Search over share of In replaced by Al for the target band gap of GaIn2As3 (Cc)

The goal is the share of In replaced by Al that brings the band gap of GaIn2As3 (Cc) to 0.7 eV, with a tolerance of 0.1 eV. The runs use PBEsol+D3(BJ) in SIESTA 5.4.2. The crystal structures come from a prior relaxation with PBEsol. We can run calculations only at 0, 25, 50, 75 and 100 %.

A first run at 100 % returns 1.4 eV. The first run uses a setting at the end of the available range and gives a value that is too high. Only settings on one side remain, so the next run uses 75 %, which gives 1.1 eV. A straight line through the two latest results meets the target near 42 %, so the next run uses 50 % and returns 0.7 eV. With the result inside the tolerance around the target of 0.7 eV, the search finishes after three runs.